### Screening point defects in crystals that contain nickel for a target maximum gap near the Fermi level

The question addressed here is which of 9 point defects in crystals that contain nickel has a maximum gap near the Fermi level of 2.0 eV, within 0.1 eV. The maximum gap near the Fermi level is calculated with HSE06 in the unnamed code, one candidate at a time.

The table below gives, for each candidate, the change in volume per atom from earlier calculations.

```json
[
  {"candidate": "BaNiO3", "crystal structure": "P6_3mc", "defect": "Pd-doped, cell of 30 atoms", "change in volume (%)": 2.26},
  {"candidate": "MgTiNi2Sb2", "crystal structure": "I-42d", "defect": "12.5% Te", "change in volume (%)": 0.21},
  {"candidate": "Y2ZnNiO6", "crystal structure": "R-3", "defect": "Cd-doped, cell of 40 atoms", "change in volume (%)": 3.63},
  {"candidate": "NiO", "crystal structure": "R-3m", "defect": "S-doped, cell of 28 atoms", "change in volume (%)": 4.15},
  {"candidate": "GeNi2O4", "crystal structure": "spinel", "defect": "Pb-doped, cell of 28 atoms", "change in volume (%)": 4.32},
  {"candidate": "BaNiO2", "crystal structure": "Cmcm", "defect": "25% Al", "change in volume (%)": 0.55},
  {"candidate": "BaNi2As2O8", "crystal structure": "R-3", "defect": "Ir-doped, cell of 52 atoms", "change in volume (%)": 0.75},
  {"candidate": "NiMoO4", "crystal structure": "P2/c", "defect": "F-doped, cell of 24 atoms", "change in volume (%)": 1.34},
  {"candidate": "MnNiHO3", "crystal structure": "Cmc2_1", "defect": "Au-doped, cell of 24 atoms", "change in volume (%)": 2.82}
]
```

Earlier results for point defects in crystals that contain nickel show that those with a larger change in volume per atom mostly have a larger maximum gap near the Fermi level. This guides the choice of candidates.

For Pd-doped BaNiO3, the first candidate, the calculated maximum gap near the Fermi level is 3.3 eV. As the value exceeds the target, the next candidate is chosen with a smaller change in volume per atom. This is MgTiNi2Sb2 with 12.5% Te (0.21 %), which yields 0.4 eV. A straight line through the last two results puts the target at a change in volume per atom of about 1.34 %. F-doped NiMoO4 comes nearest among those left, at 1.34 %. It gives 1.8 eV. After three runs, no crystal satisfying the criterion has been found. The results obtained and the rule that directed the search indicate a change in volume per atom in the range from 1.34 % to 2.26 % for the wanted crystal. No candidate that has not yet been tried lies in this range. The nearest value recorded is 1.8 eV, for F-doped NiMoO4.